Among 16 crystals that contain zinc, I wanted to find one with an effective hole mass of 2.72 mₑ, allowing 0.10 mₑ. Rather than calculating all of them, I computed the effective hole mass with PBEsol in CP2K for one candidate after another. The atomic positions and cell shapes are those obtained by an earlier relaxation with r2SCAN. I begin with the band gap of the candidates, known from earlier calculations and given in the table below.

```
candidate          band gap (eV)
ZrZnN2 (P3m1)                2.1
ZnAu2O4 (I4_1/a)             1.3
Zn2CdTe3 (Cmc2_1)            0.8
Zn4TeSe2S (P1)               0.6
Zn3Te2S (Cmc2_1)             1.3
HfZn2SiO6 (R3)               3.4
ZnCd3SeS3 (Pm)               1.0
CaZnC2O6 (R-3)               4.0
MgZn2CdO4 (R3m)              0.3
ScZn3InO6 (R3m)              1.0
Zn2CdS3 (Cmc2_1)             1.6
Zn4TeSe2S (Cm)               0.7
Zn2CdSe3 (Cmc2_1)            0.8
Zn2SiSnO6 (R3)               2.1
ZnCd6Te6Se (Cm)              0.5
Zn8Se3S5 (P3m1)              1.3
```

In earlier results for crystals that contain zinc, the band gap and the effective hole mass have mostly risen together, a larger band gap going with a larger effective hole mass. I follow this trend in picking the next candidate. The first candidate is Zn2CdSe3, with an effective hole mass of 0.20 mₑ. As the value is too low, I went on to HfZn2SiO6, whose band gap of 3.4 eV is larger. The calculation gives 2.76 mₑ. I stop here, since this crystal meets the target of 2.72 mₑ.